### Matching a required band gap within crystals of three elements

A band gap of 3.0 eV, to within 0.1 eV, is sought among 13 crystals of three elements. One candidate at a time is calculated with PBE in GPAW 26.7.0 with local orbitals.

Each candidate is listed with its mean atomic mass, which is known beforehand.

\begin{tabular}{lrr}
\hline
candidate & structure & mean atomic mass (u) \\
\hline
WPbO4 & I4\_1/a & 75.8 \\
Fe2Co3Pt3 & Pmmm & 109.2 \\
ZnCd3S4 & P-43m & 66.4 \\
Cd5Hg3Te8 & Cm & 136.5 \\
AlGa2Sb3 & Imm2 & 88.6 \\
AlCuS2 & I-42d & 38.7 \\
Mg6SiSn2 & Immm & 45.7 \\
CoRu2Sn & Heusler & 94.9 \\
Ti2CO6 & C222 & 22.6 \\
SiSnC2 & P3m1 & 42.7 \\
GaCuTe2 & I-42d & 97.1 \\
Al3InSb4 & Pmm2 & 85.4 \\
MgSiO3 & C2/m & 20.1 \\
\hline
\end{tabular}

Among crystals of three elements, those with a higher mean atomic mass have mostly been found to have a smaller band gap. The choice is guided accordingly.

Starting with CoRu2Sn, the result is 0.0 eV. Too low a value calls for a lower mean atomic mass, and MgSiO3, with 20.1 u, is calculated next, yielding 4.2 eV. A straight line through the last two results puts the target at a mean atomic mass of about 41.5 u. Of the candidates left, SiSnC2 comes nearest, at 42.7 u. It gives 1.1 eV. By a straight line through the last two points, the target lies near a mean atomic mass of 28.8 u. Ti2CO6, with 22.6 u, comes closest and gives 3.0 eV. This is the crystal that was sought, and the search ends after four runs.